This entry searches 11 crystals of space group P3m1 for one with a Fermi velocity of 4.6 ×10⁵ m/s, allowing 0.2 ×10⁵ m/s. I calculate candidates in turn with PBEsol, using VASP.

Earlier calculations already give the mean nearest-neighbour distance for every candidate. These values are collected in the following table.

```
candidate	mean nearest-neighbour distance (Å)
InAgO2	2.1025
AlWCN	1.9560
HgSiBi2	2.7372
CoNiMo	2.5050
Ta2CN	2.0303
EuGeP2	2.4295
TiTaC	2.1365
MgSiBi2	2.6982
CoCuPt	2.5253
AuPd2Sn	2.7262
InCu	2.5900
```

For crystals of space group P3m1, those whose mean nearest-neighbour distance is larger have mostly had a Fermi velocity that is higher as well, according to earlier results. That guides which candidate comes next. TiTaC is calculated first and gives 2.7 ×10⁵ m/s. Since the value is too low, a larger mean nearest-neighbour distance is needed. EuGeP2 has 2.4295 Å and gives 1.4 ×10⁵ m/s. Against the tendency, EuGeP2 moved the value away from the target. Mean nearest-neighbour distance is clearly not all that counts. I continue. Since the value is too low, a larger mean nearest-neighbour distance is needed. HgSiBi2 has 2.7372 Å and gives 4.6 ×10⁵ m/s. So this is the crystal that fits the target of 4.6 ×10⁵ m/s. The search ends after three runs.